Target: a shear modulus of 60.5 GPa ± 2.0 GPa for CaS (rock salt). Parameter varied: share of S replaced by O. Method: PBE, VASP 6.6.1. Only the settings 0, 25, 75 and 100 % are available for the calculations.

Starting at 0 %, the calculation yields 39.8 GPa. Since the result at the extreme setting was already too low, the search continues on the one remaining side with 25 %, which gives 44.0 GPa.

Right direction, insufficient step. Next run at 75 %: 59.6 GPa. This meets the target of 60.5 GPa within the tolerance, and the search stops here.

The following table lists the runs in full, in the order in which they were done.

```
share replaced (%),shear modulus (GPa)
0,39.8
25,44.0
75,59.6
```